**Strain along [100] under uniaxial stress and the band gap of Rb2CaHfSe4 (C2/m)**

Target: a band gap of 1.91 eV (within 0.01 eV) for Rb2CaHfSe4 (C2/m). The strain along [100] under uniaxial stress is varied and each setting is calculated with HSE06@PBE in GPAW 26.7.0. Structures used here come from an earlier relaxation with PBEsol. The answer is limited to the computed settings, which are 0, +1.2, +2.4 and +3.6 %.

A first calculation at 0 % yields 1.94 eV.

A value above the target at the end of the range leaves only one direction open. The run with +1.2 % comes next and gives 1.91 eV. The result lies within the tolerance, and the search stops here.